We searched 14 point defects in crystals that contain arsenic for one with a change in volume per atom of 0.9 %, to within 0.1 %. Candidates were calculated one after the other with PBEsol in GPAW 26.7.0. The following table lists the distance to the site's neighbours of each candidate, taken from earlier calculations.

<table>
<tr><th>candidate</th><th>crystal structure</th><th>defect</th><th>mean distance to neighbours (Å)</th></tr>
<tr><td>AlIn2AsP2</td><td>I-4m2</td><td>Ge-doped, cell of 30 atoms</td><td>2.573</td></tr>
<tr><td>GaAlAs2</td><td>Cm</td><td>12.5% Se, −0.8% biaxial strain in the (100) plane</td><td>2.539</td></tr>
<tr><td>MgSiAs2</td><td>I-42d</td><td>Sn-doped, cell of 32 atoms</td><td>2.594</td></tr>
<tr><td>InAs</td><td>zinc blende</td><td>25% Pb</td><td>2.773</td></tr>
<tr><td>In3AsP2</td><td>I4/mmm</td><td>Zn-doped, cell of 30 atoms</td><td>2.645</td></tr>
<tr><td>Al5B2As5P2</td><td>R3m</td><td>Si-doped, cell of 42 atoms</td><td>2.346</td></tr>
<tr><td>Rb2Zn3GeAs4</td><td>C222</td><td>25% S</td><td>2.500</td></tr>
<tr><td>Al3Ga2As5</td><td>R3m</td><td>Zn-doped, cell of 30 atoms</td><td>2.434</td></tr>
<tr><td>ZrCuSiAs</td><td>P4/nmm</td><td>P-doped, cell of 32 atoms</td><td>2.557</td></tr>
<tr><td>ZnGeAs2</td><td>I-42d</td><td>Si-doped, +3% biaxial strain in the (001) plane, cell of 32 atoms</td><td>2.409</td></tr>
<tr><td>In2AsN</td><td>P3m1</td><td>25% Cd</td><td>2.186</td></tr>
<tr><td>TaNbAsP</td><td>Imm2</td><td>20% Sn</td><td>2.699</td></tr>
<tr><td>AlInAs2</td><td>P-4m2</td><td>12.5% Sn</td><td>2.670</td></tr>
<tr><td>In6AsP5</td><td>C222</td><td>10% Ge</td><td>2.588</td></tr>
</table>

Among point defects in crystals that contain arsenic, a larger distance to the site's neighbours mostly goes with a larger change in volume per atom, according to earlier results. This guides which candidate to try next.

A first calculation for P-doped ZrCuSiAs gives -0.7 %. Too low a value calls for a larger distance to the site's neighbours. The next candidate is TaNbAsP with 20% Sn, at 2.699 Å, and it gives 2.0 %. From the last two results, a straight line suggests a distance to the site's neighbours of about 2.641 Å. The nearest candidate still available is Zn-doped In3AsP2, with 2.645 Å, and its result is -1.3 %. A straight line through the last two results puts the target at a distance to the site's neighbours of about 2.681 Å. Of the candidates left, AlInAs2 with 12.5% Sn comes nearest (2.670 Å), and it gives 1.0 %. The search is complete: this is the crystal being looked for.